Biaxial strain in the (001) plane as a means of setting the Fermi velocity of Rh (fcc)

Using the unnamed code and PBEsol, a series of runs was performed on Rh (fcc) to locate the biaxial strain in the (001) plane at which its Fermi velocity equals 6.29 ×10⁵ m/s within 0.01 ×10⁵ m/s. Calculations are available only at -1.5, -0.75, 0, +0.75 and +1.5 %.

The first run, at 0 %, gives 6.24 ×10⁵ m/s. As the value falls short of the target and the direction is not yet known, the next run is placed at -1.5 %. It gives 6.33 ×10⁵ m/s. A straight line through the last two runs reaches the target at about -0.83 %. The nearest available setting, -0.75 %, gives 6.29 ×10⁵ m/s. This result is close enough to the target, within the stated tolerance, and the search ends at this point.

The table below lists each run described above, in the sequence in which it was performed.

```
strain (%)	mean Fermi velocity (×10⁵ m/s)
0	6.24
-1.5	6.33
-0.75	6.29
```